**Selecting a crystal by maximum zone-centre phonon frequency without LO shift from crystals of space group I4mm**

Among 11 crystals of space group I4mm, we look for one whose maximum zone-centre phonon frequency without LO shift equals 172.1 cm⁻¹, within 30.0 cm⁻¹, calculating one candidate after another with MACE-MPA-0 in MACE. Below, each candidate appears with its known mean atomic mass.

| candidate | mean atomic mass (u) |
|---|---|
| ScBiTeO2 | 83 |
| KNa2LiO2 | 21 |
| SrLaInO4 | 58 |
| Al2NiCuRu | 55 |
| HfTiCrN3 | 53 |
| LaInRh2Sb | 116 |
| BaSn2PbO6 | 68 |
| YScPdO4 | 43 |
| InCuAg | 95 |
| CoPt3Si4 | 95 |
| TaSbO5 | 55 |

Among crystals of space group I4mm, a higher mean atomic mass mostly goes with a lower maximum zone-centre phonon frequency without LO shift, according to earlier results. The search uses this to choose among the candidates.

A calculation on Al2NiCuRu opens the search and returns 333.9 cm⁻¹. To bring the result down toward the target, we choose a higher mean atomic mass: BaSn2PbO6 with 68 u, giving 660.3 cm⁻¹. The value for BaSn2PbO6 departs from the target instead of approaching it, so the mean atomic mass alone does not guide the search reliably. Further candidates follow. To bring the result down toward the target, we choose a higher mean atomic mass: LaInRh2Sb with 116 u, giving 192.3 cm⁻¹. This crystal matches the target of 172.1 cm⁻¹, so no further candidate is needed.